Finding the pressure that gives WBiI (P-6m2) the wanted density of states near the Fermi level

The goal is a density of states near the Fermi level of 0.95 states/eV per atom for WBiI (P-6m2), within 0.01 states/eV per atom. We vary the pressure and calculate each setting with rev-vdW-DF2 in Quantum ESPRESSO 7.5. We pick the answer from 0, 1, 2 and 4 GPa, because those are the only settings we can run.

The first run, at 4 GPa, gives 0.88 states/eV per atom. Our first run sits at an extreme setting, and its value comes out too low. Only settings on one side remain, so we try 1 GPa next, which gives 0.95 states/eV per atom. That is within the tolerance, so no further runs are needed.